**Locating the biaxial strain in the (001) plane at which Si (diamond) attains a given minimum direct gap**

At which biaxial strain in the (001) plane does the minimum direct gap of Si (diamond) come to 3.05 eV, to within 0.01 eV? This question is addressed through G0W0@PBE calculations carried out in ABINIT. All calculations start from structures that had previously been relaxed with PBEsol. Runs are possible at -2.4, -1.6, -0.8 and 0 % and at no other settings.

The initial run was made at 0 % and produced 3.18 eV. The first run used the setting at one end of the range, and its value came out too high. That leaves only the settings on one side, so −0.8 % is tried next. It gives 3.14 eV. On a straight-line estimate through the last two results, the target lies at about −2.60 %. The next run was therefore made at −2.4 %, the nearest possible setting, and gave 3.05 eV. The search is therefore complete, having required three runs in total.

For reference, all runs reported so far are summarised in the table below, in order of execution.

| strain (%) | minimum direct gap (eV) |
|---|---|
| 0 | 3.18 |
| −0.8 | 3.14 |
| −2.4 | 3.05 |